Mean nearest-neighbour distance of ReSnS4 (P2/m) as a function of pressure

We want the pressure at which ReSnS4 (P2/m) has a mean nearest-neighbour distance of 2.4111 Å, to within 0.0010 Å. The runs below use r2SCAN+rVV10 in VASP. Only the settings 0, 2, 4 and 6 GPa can be used here, so any value in between has to be judged from these runs.

Run 1 is at 0 GPa and yields 2.4175 Å.

The current value is too high, and pressure usually brings the atoms closer together. This points to 4 GPa as the next setting. The run gives 2.4041 Å.

Drawing a straight line through the last two results, the target falls at about 1.9 GPa. The nearest setting we can use is 2 GPa. It gives 2.4110 Å.

That result is close enough to the target, and the search ends.